The aim is to identify the pressure for which the density of MnFeNiO4 (Imma) equals 5.699 g/cm³ to within 0.010 g/cm³. This is addressed by calculations with VASP at the PBEsol level. Runs can be carried out at 0, 2.5, 5 and 7.5 GPa and at no other settings.

The first calculation, at 0 GPa, gives 5.624 g/cm³. Because pressure raises the density, and the current value is too low, the search was moved to 5 GPa. There, 5.764 g/cm³ was obtained. A linear estimate from the last two runs places the target at about 2.7 GPa. The calculation is therefore performed at 2.5 GPa, the closest available setting, and yields 5.695 g/cm³. The result therefore agrees with the target of 5.699 g/cm³ within the tolerance, so no further runs were made. In total, three runs were required.